We seek the biaxial strain in the (100) plane for which the volume per atom of Si3GeSnC3 (Cm) equals 13.965 Å³ within 0.020 Å³. The calculations are done with PBE using GPAW. The set of possible settings was limited to -0.5, 0, +0.5 and +1 %.

Run one is at 0 %, with a result of 14.086 Å³. The result so far is too high. It is known that stretching a crystal usually gives it more volume. The next run therefore uses −0.5 %. It gives 13.973 Å³. The tolerance is met, and the search stops after two runs.